Which biaxial strain in the (001) plane brings the Fermi velocity of LaS (rock salt) to 7.95 ×10⁵ m/s, give or take 0.02 ×10⁵ m/s? Runs with optB88-vdW in CP2K settle it. The available runs cover -2, -1, 0, +1 and +2 % and nothing in between.

A first run at 0 % returns 8.18 ×10⁵ m/s. To see which way the value moves after a first result that is too high, we add a run at +1 % and obtain 8.05 ×10⁵ m/s. A linear estimate from the last two results points to about +1.8 %. We run the nearest available setting, +2 %, and get 7.94 ×10⁵ m/s. With the target reached within the tolerance, no further runs are needed. In total the search took three runs.